The task is to find, among 14 crystals that contain tungsten, one whose density equals 5.9 g/cm³ within 0.5 g/cm³. Each candidate is calculated in turn with VASP at the PBE level.

The following table gives the mean atomic mass, already known, for every candidate.

\begin{tabular}{lrr}
\hline
candidate & structure & mean atomic mass (u) \\
\hline
TiW2 & P-3m1 & 138.52 \\
NaWF3 & P6/mmm & 52.76 \\
CuW & WC type & 123.69 \\
W7Si & P4/mmm & 164.37 \\
W3O & Pm-3n & 141.88 \\
WSi4 & P3m1 & 59.24 \\
WF3 & I4/mmm & 60.21 \\
PtW2 & cubic Laves & 187.59 \\
CuW3 & Cu3Au type & 153.77 \\
WSn & P4/nmm & 151.28 \\
W3Ge & P6\_3/mmc & 156.04 \\
Ta2W & P-3m1 & 181.91 \\
NbWS4 & P-6m2 & 67.50 \\
W3Si2 & P4/mmm & 121.54 \\
\hline
\end{tabular}

Among crystals that contain tungsten, those with a higher mean atomic mass have mostly been found to have a higher density as well. The choice is guided accordingly. Starting with W7Si, the result is 17.4 g/cm³. Too high a value calls for a lower mean atomic mass, and NaWF3, with 52.76 u, is calculated next, yielding 4.0 g/cm³. A straight line through the last two results puts the target at a mean atomic mass of about 68.59 u. Of the remaining candidates, NbWS4 comes nearest (67.50 u) and gives 5.5 g/cm³. This is the crystal that was sought, and the search ends after three runs.